## Tuning the volume per atom of Zr3CN2 (C2/m) through the strain along [100] under uniaxial stress

At which strain along [100] under uniaxial stress does Zr3CN2 (C2/m) attain a volume per atom of 12.71 Å³ within 0.01 Å³? I address this question with PBE in CP2K 2026.2. Only the settings 0, +1, +2 and +3 % could be computed, so the answer has to be chosen from among them.

The initial run at +3 % gives a value of 12.78 Å³. At this point my result was too high. It is known that stretching a crystal usually gives it more volume, so the next setting I chose was +1 %, and it yielded 12.64 Å³.

Following a straight line through the last two runs, the target should lie near +2.0 %. The nearest available setting, +2 %, gives 12.71 Å³. This matches the target of 12.71 Å³ within the tolerance, so I stopped the search after three runs.